Here we search for the pressure that gives LaAgSb2 (P4/nmm) a density of 8.382 g/cm³, with a tolerance of 0.040 g/cm³, by running PBEsol calculations in Quantum ESPRESSO 7.5. Runs are available at 0, 2, 4 and 8 GPa and at no other settings.

Starting at 2 GPa, the calculation returns 8.192 g/cm³. Our current value is too low. Because pressure raises the density, the next run uses 4 GPa, and the result is 8.396 g/cm³. We are now close enough to the target of 8.382 g/cm³, and the search is complete after two runs. Exactly 8.382 g/cm³ would come at roughly 3.86 GPa, as interpolation between the runs shows.